Which of 16 tin-doped crystals that contain silicon has a substitution energy of 2.029 eV, within 0.200 eV? Substitution energy is calculated one candidate at a time with HSE06 in the unnamed code.

From earlier calculations, the candidates have the following changes in volume per atom.

| candidate | crystal structure | defect | change in volume (%) |
|---|---|---|---|
| HfSi2 | Cmcm | Sn-doped, cell of 30 atoms | 1.8 |
| Nb2WSi3C6 | P3m1 | Sn-doped, cell of 48 atoms | 4.3 |
| Si4GeC2 | R3m | Sn-doped, cell of 42 atoms | 1.1 |
| Hf3Si2 | P4/mbm | Sn-doped, cell of 30 atoms | 1.8 |
| NiSi | P2_13 | Sn-doped, cell of 32 atoms | 2.9 |
| FeSi | CsCl type | Sn-doped, cell of 32 atoms | 3.1 |
| PtSi | Pnma | Sn-doped, cell of 32 atoms | 3.0 |
| MnAl2Si | P6_3/mmc | Sn-doped, cell of 32 atoms | 1.5 |
| AlCo2Si2 | P-3m1 | Sn-doped, cell of 45 atoms | 1.5 |
| SiC | R3m | Sn-doped, cell of 40 atoms | 2.4 |
| SiN2 | Pa-3 | Sn-doped, cell of 48 atoms | 2.9 |
| ZnSiN2 | Pna2_1 | Sn-doped, cell of 32 atoms | 3.5 |
| Y5Si3 | P6_3/mcm | Sn-doped, cell of 32 atoms | 1.3 |
| SiB3 | Imma | Sn-doped, cell of 32 atoms | 2.5 |
| Si2CN4 | Aea2 | Sn-doped, cell of 28 atoms | −2.5 |
| SiGe9 | I-4 | Sn-doped, cell of 40 atoms | 1.5 |

Earlier results for tin-doped crystals that contain silicon show that those with a larger change in volume per atom mostly have a higher substitution energy. This guides the choice.

Sn-doped Nb2WSi3C6 first: 6.581 eV. The result is too high, so Sn-doped Si4GeC2 follows, its change in volume per atom smaller at 1.1 %. Result 1.915 eV. This is the crystal sought, found after two runs.